### Required thickness of a film with (001) faces for a given surface energy of HfO2 (rutile)

Goal: find the thickness of a film with (001) faces that brings the surface energy of HfO2 (rutile) to 1.869 J/m² within 0.020 J/m², using PBE calculations in GPAW. I can run the calculation at 4.9, 8.1, 11.3 and 14.6 Å and at no other setting.

At 4.9 Å the result is 2.261 J/m². The first run was at the end of the setting range, and its value was too high. With only one direction left, I moved to 11.3 Å, which gave 1.916 J/m². Closer, but still short of the target. Going further, to 14.6 Å, gives 1.876 J/m². That is within tolerance, so I stopped there.

The table below lists every run described above, in the order I made them.

```
thickness (Å)  surface energy (J/m²)
4.9                            2.261
11.3                           1.916
14.6                           1.876
```